# Locating the pressure at which GaIn5As3N3 (P3m1) attains a given density

The aim here is to find the pressure for which GaIn5As3N3 (P3m1) has a density of 8.0 g/cm³, within 0.1 g/cm³, using r2SCAN calculations in VASP 6.6.1. Runs are limited to 0, 5, 10 and 20 GPa, and no intermediate settings are available.

A first calculation is made at 0 GPa and gives 7.4 g/cm³.
Physically, pressure raises the density. As the value so far is too low, the next run was made with 5 GPa, which yields 7.7 g/cm³.
From the last two runs, a linear estimate puts the target at roughly 10.0 GPa. The run at 10 GPa, the nearest available setting, gives 8.0 g/cm³.
The result is within the tolerance of the target value, so no further runs are needed.